Search over biaxial strain in the (0001) plane for a wanted mean nearest-neighbour distance of CdZnS2 (P3m1)

The question addressed is which biaxial strain in the (0001) plane gives CdZnS2 (P3m1) a mean nearest-neighbour distance of 2.388 Å to within 0.002 Å. The answer comes from a series of PBEsol calculations in SIESTA. Calculations are limited to a fixed set of settings, namely -2.4, -1.2, 0, +1.2 and +2.4 %.

The first run, at 0 %, gives 2.391 Å.

The latest result is too high. The next setting is taken from the side indicated by the fact that stretching a crystal usually moves its atoms apart, so the search proceeds to −2.4 %, where the value is 2.373 Å.

With the target enclosed by the runs at −2.4 % and 0 %, a setting in between, −1.2 %, is chosen next. It gives 2.382 Å.

No available setting meets the tolerance. The target of 2.388 Å lies between the results of the neighbouring settings −1.2 % and 0 %, but both miss it by too much. Of the two, 0 % comes closest with 2.391 Å, and linear interpolation places the target at roughly −0.4 %.

Each run mentioned above appears in the table below, listed in the order of execution.

| strain (%) | mean nearest-neighbour distance (Å) |
|---|---|
| 0 | 2.391 |
| −2.4 | 2.373 |
| −1.2 | 2.382 |